To find a crystal with a band gap of 2.006 eV (tolerance 0.100 eV) among 10 crystals of space group R-3, we calculated candidates individually with r2SCAN in the unnamed plane-wave code.

As a starting point, the following table gives the mean nearest-neighbour distance of each candidate from earlier calculations.

<table>
<tr><th>candidate</th><th>mean nearest-neighbour distance (Å)</th></tr>
<tr><td>NbGaF6</td><td>1.995</td></tr>
<tr><td>AlGaSe3</td><td>2.515</td></tr>
<tr><td>ZrZnF6</td><td>2.016</td></tr>
<tr><td>TiNiO3</td><td>1.900</td></tr>
<tr><td>ScGaO3</td><td>1.966</td></tr>
<tr><td>CaPbO3</td><td>2.183</td></tr>
<tr><td>ZrCoO3</td><td>2.041</td></tr>
<tr><td>Ba2TaBiO6</td><td>2.177</td></tr>
<tr><td>BaTiO3</td><td>2.048</td></tr>
<tr><td>La2AlInO6</td><td>2.035</td></tr>
</table>

For crystals of space group R-3, earlier results indicate that the band gap is mostly smaller where the mean nearest-neighbour distance is larger. This served as a guide in the search.

We began with Ba2TaBiO6, whose band gap comes out as 2.912 eV.

With the value above the target, we turned to CaPbO3, whose mean nearest-neighbour distance is larger at 2.183 Å, giving 1.982 eV.

The search among crystals stopped here, with the sought crystal identified after two runs.